### Finding the share of Cr replaced by Pt at which CrSe2 (single layer) has the desired lattice parameter a

For CrSe2 (single layer), the share of Cr replaced by Pt is sought at which the lattice parameter a equals 3.67 Å to within 0.01 Å. The calculations use PBE in the unnamed code. Calculations are possible at 0, 25, 50, 75 and 100 % and at no other settings.

Starting at 0 %, the result is 3.46 Å. The first value, obtained at the extreme setting, falls short of the target. Only one side is left open, and the next run, with 50 %, gives 3.56 Å. The last step went the right way but not far enough, so the next run is at 75 %. It gives 3.67 Å. This is within the tolerance, and the search ends here.